The question was which of 8 crystals of space group Cm had a band gap of 2.527 eV, within 0.100 eV. It was answered by SCAN calculations in VASP 6.6.1, one candidate after another. The crystal structures had been relaxed with PBE before these calculations. The following table lists the mean atomic mass of each candidate, which was known before any calculation.

| candidate | mean atomic mass (u) |
|---|---|
| AlGaIn2O6 | 42.23 |
| AlIn6Sb7 | 112.02 |
| Ta2NbCN2 | 82.47 |
| ZnPb4Te3S2 | 134.11 |
| Ga2SiGeO7 | 32.01 |
| ScAl3In2N6 | 36.63 |
| Al2GaInN4 | 36.82 |
| Ti2BiSbO6 | 52.25 |

Earlier results for crystals of space group Cm showed that those with a higher mean atomic mass mostly had a smaller band gap. This guided the choice of candidates.

The first candidate was Al2GaInN4, with a band gap of 1.970 eV.

This was too low, so a crystal with a lower mean atomic mass came next: Ga2SiGeO7, with a mean atomic mass of 32.01 u. It gave 3.041 eV.

The value exceeded the target, so the search moved to a higher mean atomic mass, taking ScAl3In2N6 (36.63 u). It gave 2.033 eV.

No crystal was found. Over three runs, the computed values, together with the search rule, narrowed the expected mean atomic mass to the range from 32.01 u to 36.63 u. No untried candidate lay in this range. The closest computed value was 2.033 eV, for ScAl3In2N6.